The task is to find the biaxial strain in the (001) plane at which Ta4Nb4SiCN4 (C222) has a mean nearest-neighbour distance of 2.12 Å, within 0.01 Å, using PBEsol calculations in VASP 6.6.1. Not every setting is open to calculation. Runs can be carried out at -4.5, -3, -1.5 and 0 % only.

The first run, at −4.5 %, gives 2.08 Å. The result so far is too low, and physics points the way: stretching a crystal usually moves its atoms apart. Moving accordingly to −3 % gives 2.10 Å.

A linear estimate puts the target at about −1.5 %. With −1.5 % as the closest available setting, the calculation returns 2.12 Å. That meets the target within the tolerance, so no further runs are needed.

The table that follows gathers every run in this search, from first to last.

| strain (%) | mean nearest-neighbour distance (Å) |
|---|---|
| −4.5 | 2.08 |
| −3 | 2.10 |
| −1.5 | 2.12 |